Using rVV10 in the unnamed code, we calculate the volume per atom of 10 crystals of space group Cm one by one until a value of 34.512 Å³, within 0.800 Å³, is found.

As a guide, the known values of the mean atomic mass are listed below for each candidate.

| candidate | mean atomic mass (u) |
|---|---|
| BiSbTeSe2 | 123.3 |
| GaB2PN2 | 25.1 |
| AlB2PN2 | 17.9 |
| Bi4TeSe5 | 135.8 |
| Bi3SbTe5Se | 146.6 |
| W2Mo2TeSe7 | 103.3 |
| Sb4Te5Se | 120.4 |
| InB2PN2 | 32.6 |
| Cd3Sn5O8 | 66.2 |
| Al2B4SbN5 | 24.1 |

Earlier results for crystals of space group Cm show a tendency for the volume per atom to be larger when the mean atomic mass is higher. This is used to guide the selection.

The first candidate is Al2B4SbN5, with a volume per atom of 14.493 Å³.

Because this is too low, the search moves to Bi4TeSe5, a crystal with a higher mean atomic mass of 135.8 u. Its result is 31.434 Å³.

Since the result is too low, the next candidate should have a higher mean atomic mass. We choose Bi3SbTe5Se, with 146.6 u, and obtain 34.704 Å³.

This crystal matches the target of 34.512 Å³ within the tolerance and is the one that was looked for.